Using SevenNet-0 in SevenNet 0.13.0, we look for a crystal with a formation energy of -2.0536 eV/atom, within 0.0600 eV/atom, among 14 crystals of space group R32 that contain oxygen. The candidates are calculated one by one.

The following table gives the known mean atomic mass for each candidate.

| candidate | mean atomic mass (u) |
|---|---|
| HfTi2PbO6 | 58 |
| CeAl2PbO6 | 50 |
| KBe2BO3F2 | 17 |
| LaYSc2O6 | 41 |
| SrTi2B2O7 | 26 |
| YTlO3 | 68 |
| CeIn2PbO6 | 67 |
| YScO3 | 36 |
| CeGa2PbO6 | 58 |
| SrHfAl2O6 | 42 |
| Ti2NbPbO6 | 49 |
| SrHfTi2O6 | 46 |
| SnSiO3 | 39 |
| HfAl2PbO6 | 54 |

To choose the next candidate, we use a trend seen in earlier results for crystals of space group R32 that contain oxygen: those with a higher mean atomic mass mostly have a higher formation energy.

First we calculate KBe2BO3F2 and obtain -2.8700 eV/atom. We need a higher result, which points to a higher mean atomic mass. YScO3, with 36 u, gives -3.5361 eV/atom. With YScO3, the result moved the wrong way. The rule of thumb does not always hold, so other things besides the mean atomic mass matter. The search continues. Since we are below the target, we move to a higher mean atomic mass and try YTlO3, with a mean atomic mass of 68 u. This gives -2.1114 eV/atom. That is close enough to the target of -2.0536 eV/atom, so the search ends with this crystal after three runs.